Target maximum zone-centre phonon frequency without LO shift: a search through crystals that contain aluminium

This search covers 8 crystals that contain aluminium. It looks for a maximum zone-centre phonon frequency without LO shift of 328.0 cm⁻¹, within 4.0 cm⁻¹. Each run is a PBEsol calculation in GPAW for a single candidate.

The following table gives the mean nearest-neighbour distance of the candidates. These values come from earlier calculations.

```
candidate    structure  mean nearest-neighbour distance (Å)
YAl2       cubic Laves                                 2.92
Al3NiCu2         P-3m1                                 2.51
Al2O3             C2/m                                 1.80
Al3As2P           Imm2                                 2.40
LaAlAsP           P3m1                                 2.55
Al2SbP           P-4m2                                 2.47
AlIn5P6          P-4m2                                 2.50
Al5BiP4            I-4                                 2.41
```

Guide for the search: earlier results for crystals that contain aluminium. In these, the maximum zone-centre phonon frequency without LO shift is mostly lower where the mean nearest-neighbour distance is larger.

AlIn5P6 is calculated first. It gives 408.1 cm⁻¹. Too high. The next pick is LaAlAsP, whose mean nearest-neighbour distance is larger, at 2.55 Å. It gives 330.6 cm⁻¹. The condition is fulfilled by this crystal. No further candidates are examined.